Matching a wanted effective electron mass within crystals that contain aluminium

To find which of 9 crystals that contain aluminium reaches an effective electron mass of 0.051 mₑ within 0.010 mₑ, the candidates are calculated in turn with GLLB-SC in GPAW 26.7.0. The crystal structures used here were relaxed beforehand with PBE. Previous calculations have determined the band gap of each candidate. These values are collected in the table below.

\begin{tabular}{lrr}
\hline
candidate & structure & band gap (eV) \\
\hline
AlGa4As5 & Cm & 0.97 \\
Mg3Al2N4 & C2/c & 4.78 \\
ScAlSi2O7 & C2 & 8.15 \\
Al5GaN6 & P3m1 & 5.23 \\
ZnAl2O4 & spinel & 6.46 \\
AlBiO3 & R3m & 5.01 \\
AlGaInP3 & P3m1 & 1.82 \\
Sc2AlN3 & P-3m1 & 1.83 \\
Al4InBN6 & P3m1 & 2.42 \\
\hline
\end{tabular}

Previous results for crystals that contain aluminium point to a common trend, in which candidates with a larger band gap mostly have a larger effective electron mass. This trend is used to pick the next candidate. The first crystal to be calculated is AlBiO3, and the result is 0.373 mₑ. Because the value is too high, the search turns to AlGa4As5, which has a smaller band gap (0.97 eV). The calculation gives 0.047 mₑ. The search is complete after two runs, because this crystal matches the target within the tolerance.